The aim is to find the pressure that brings the product of resistivity and mean free path of Al3Pt2 (P-3m1) to 16.75 ×10⁻¹⁶ Ω m², with a tolerance of 0.05 ×10⁻¹⁶ Ω m². Runs were done with PBEsol in VASP 6.6.1. Calculations can be carried out at 0, 5, 10 and 20 GPa only.

At 0 GPa, a value of 17.11 ×10⁻¹⁶ Ω m² is obtained.

A result that is too high at the edge of the range leaves only one direction open. Accordingly, 10 GPa was chosen next, giving 16.52 ×10⁻¹⁶ Ω m².

The linear estimate based on the last two points is about 6.1 GPa. Since 5 GPa is the nearest setting that can be used, it was run next and yields 16.78 ×10⁻¹⁶ Ω m².

With this, the tolerance is satisfied and the search was stopped.